### CoPt3Ge4 (Pm): setting the strain normal to the plane by biaxial strain in the (010) plane

The goal is the biaxial strain in the (010) plane at which CoPt3Ge4 (Pm) has a strain normal to the plane of −0.890 %, to within 0.200 %. Runs use PBE in VASP. Settings available for runs: -1.6, -0.8, +0.8 and +1.6 %. Intermediate values are not covered.

The search begins at −1.6 %, with a result of 1.965 %.

The value so far is too high. Since a crystal that is stretched in a plane usually gets thinner across it, the next setting is +0.8 %, which gives −0.992 %.

This matches the target of −0.890 % within tolerance. The search stops after two runs.